### Selecting from crystals of 5 elements by effective hole mass

We search 9 crystals of 5 elements for an effective hole mass of 4.557 mₑ, within 0.030 mₑ, calculating one candidate at a time with PBE in VASP 6.6.1. Each candidate has already had its band gap calculated, and these earlier results are summarised below.

| candidate | band gap (eV) |
|---|---|
| Hf4As2BrClO4 (P1) | 1.147 |
| Al4In4SbAs3P4 (R3m) | 0.670 |
| MgZn2Cd3Hg2Te8 (C2) | 0.485 |
| Mg2CdHgTe3S (Pmm2) | 0.703 |
| Al3Ga2Sb2As2P (Cm) | 0.308 |
| Tl2SnPbICl5 (Pmmm) | 1.054 |
| BaLiScTeO6 (F-43m) | 1.478 |
| ZrHfSiGeO8 (Cm) | 3.667 |
| In4Tl4I3Br4Cl (I4mm) | 1.578 |

To decide which candidate to try, we rely on earlier results for crystals of 5 elements, in which those with a larger band gap mostly also have a larger effective hole mass.

For the first candidate, BaLiScTeO6, the calculation gives 0.957 mₑ. The value is too low. A larger band gap should help, so we take ZrHfSiGeO8, whose band gap is 3.667 eV, and obtain 4.553 mₑ. This crystal satisfies the target of 4.557 mₑ, which ends the search.